The question is at which biaxial strain in the (0001) plane the band gap of Mg2TiGeO6 (R3) reaches 3.41 eV, within 0.01 eV. We answer it with LDA calculations in VASP. For this question, the choice is limited to -3, -2, -1 and 0 %, since those are the only settings at which runs are possible.

Starting at 0 %, we obtain 3.28 eV. We began at the edge of the range of settings, and the value fell short. The search can only continue on the remaining side, and the next candidate is -1 %, giving 3.33 eV.

The last two runs suggest, by a straight line, a setting of about -2.6 %. At -3 %, the closest available, the result is 3.41 eV. That meets the target within the tolerance, which ends the search after three runs.